**Screening crystals of space group Cm that contain nitrogen for a prescribed estimated Vickers hardness**

Which of the 10 crystals of space group Cm that contain nitrogen has an estimated Vickers hardness of 7 GPa? A result within 1 GPa is accepted, and the estimated Vickers hardness is obtained for each candidate separately from MACE-MPA-0 calculations in MACE. The bulk modulus of each candidate is known from earlier calculations and is listed in the table below.

```
candidate   bulk modulus (GPa)
Al2Ga3InN6              162.75
Al3In2As4N               74.16
Al3AsPN                  94.42
Al3GaIn2N6              160.71
AlGaPN                  104.61
GaIn5As5N                56.48
AlGa5N6                 158.19
Al4PN3                  147.31
Al2Ga4P3N3               92.59
AlGa4InN6               155.13
```

For crystals of space group Cm that contain nitrogen, earlier results indicate that the estimated Vickers hardness is mostly higher where the bulk modulus is higher. This trend is used in choosing the next candidate.

A first calculation is made for Al3In2As4N, giving 4 GPa.

The value lies below the target. A candidate with a higher bulk modulus is therefore needed, and Al3AsPN, with 94.42 GPa, is calculated, giving 5 GPa.

The linear estimate from the last two results is a bulk modulus of about 134.94 GPa. Since Al4PN3, at 147.31 GPa, is the closest candidate remaining, it is calculated next, giving 11 GPa.

Drawing a straight line through the two most recent results places the target near a bulk modulus of 112.05 GPa. The candidate closest to this is AlGaPN (104.61 GPa), which yields 7 GPa.

This result is within the tolerance of the target, so the search among the crystals is complete.